**Finding the strain along [100] under uniaxial stress that gives Zr2InCo2 (P4/mbm) a wanted volume per atom**

The task: find the strain along [100] under uniaxial stress at which Zr2InCo2 (P4/mbm) has a volume per atom of 17.287 Å³, to within 0.006 Å³. Each run is a SevenNet-l3i5 calculation in SevenNet. Keep in mind that runs can be done at -3, -1.5, 0, +1.5 and +3 % and nowhere in between.

At -3 %, the first result is 17.275 Å³.

The current value is too low. Since stretching a crystal usually gives it more volume, we choose -1.5 %, and the result is 17.303 Å³.

No setting hits the target. The neighbours -3 % and -1.5 % give results on either side of 17.287 Å³, but neither is within the tolerance. The closer one is -3 %, with 17.275 Å³. A straight line between the two reaches 17.287 Å³ at about -2.4 %.